The question here is at which biaxial strain in the (001) plane the in-plane stress of Ta3Nb2N5 (Amm2) reaches −7.8 GPa, within 0.8 GPa. We answer it with r2SCAN calculations in the unnamed code. The available settings are limited to -1, -0.5, +0.5 and +1 %.

Our first try is at +1 %, which gives 7.6 GPa.

Our current value is too high, and more stretching needs more tensile stress. The search therefore moves to +0.5 %, which gives 3.9 GPa.

Drawing a straight line through the last two results, we expect the target near −1.08 %. We take the closest available setting, −1 %, and get −8.3 GPa.

This is close enough to the target, and no further runs are needed.